# Screening crystals of space group P4/mmm for a given density

One candidate at a time, PBE calculations in VASP give the density of 13 crystals of space group P4/mmm, until one reaches 4.209 g/cm³ within 0.200 g/cm³. Below, the mean atomic mass is listed for each candidate. These values are already known.

```
candidate  mean atomic mass (u)
LiReH6                       25
W3Mo                        162
ZnSeS                        59
Ge2Bi2S                     119
TiGa6                        67
Zn2Pb3                      150
GeP3                         41
Sc2ICl                       63
Rb3N2                        57
Cd2S                         86
Hg2O                        139
Nb2GaP3                      58
Na2Sb                        56
```

Within crystals of space group P4/mmm, earlier results link a higher mean atomic mass to a higher density in most cases. This points the search to the next candidate.

The first candidate is Sc2ICl, with a density of 4.515 g/cm³.

This is too high, so a crystal with a lower mean atomic mass is next: Nb2GaP3, with 58 u. It gives 3.526 g/cm³.

Since the value falls short of the target, ZnSeS follows, with a higher mean atomic mass of 59 u. It yields 4.340 g/cm³.

The search stops here, since this crystal meets the requirement. It took three runs.